Which strain along [001] under uniaxial stress gives LuVO4 (I4_1/amd) the minimum direct gap we want?

In this exercise, we look for the strain along [001] under uniaxial stress at which LuVO4 (I4_1/amd) has a minimum direct gap of 3.258 eV, to within 0.005 eV. The calculations use r2SCAN in the unnamed plane-wave code. In this exercise, calculations are limited to -1.2, 0, +1.2 and +2.4 %.

Starting at 0 %, we obtain 3.323 eV. The result is too high, but a single run cannot tell us which way to move. A second run at +1.2 % gives 3.288 eV. Fitting a straight line through the last two runs gives about +2.2 % for the target. The next run is therefore at +2.4 %, the nearest available setting, and gives 3.256 eV. The result is within the tolerance, and the search is finished after three runs.